Searching among crystals that contain lead for a chosen minimum direct gap

Among 13 crystals that contain lead, the aim is to find one with a minimum direct gap of 1.2 eV, within 0.1 eV. The minimum direct gap is calculated with rVV10 in the unnamed plane-wave code, one candidate at a time.

The formation energy of every candidate is known from earlier calculations. The following table collects these values.

| candidate | structure | formation energy (eV/atom) |
|---|---|---|
| TiSnPb2O6 | P4mm | −2.02 |
| SnPbO2 | Cm | −1.27 |
| LaNbPb2O6 | Pmm2 | −2.36 |
| ScPbPI2 | P-6m2 | −0.68 |
| PbHCl2 | P2_1/c | −0.66 |
| ZnPbTe2 | P3m1 | −0.26 |
| ZnPbO2 | Pmma | −1.18 |
| SnPbO2 | Pmm2 | −1.35 |
| YPbSbI2 | P-6m2 | −0.44 |
| SnPbO2 | Cmc2_1 | −1.29 |
| TaPb2BiO6 | Pmm2 | −1.86 |
| PbO | Pbcm | −1.23 |
| Cd3PbO4 | I4mm | −0.95 |

For crystals that contain lead, the minimum direct gap has mostly decreased as the formation energy increased in earlier results. The choice of the next candidate follows this pattern.

The search starts with TaPb2BiO6, which gives 1.5 eV. This result is too high. A crystal with a higher formation energy is taken next. This is SnPbO2 (Pmm2), with a formation energy of −1.35 eV/atom, and it gives 1.8 eV. For SnPbO2 (Pmm2), the value moved the wrong way. The formation energy alone does not determine the result. Further candidates are examined. Since the result is too high, a candidate with a higher formation energy is chosen. PbHCl2 has a formation energy of −0.66 eV/atom and gives 1.2 eV. This is the crystal that was looked for. No further candidate needs to be examined.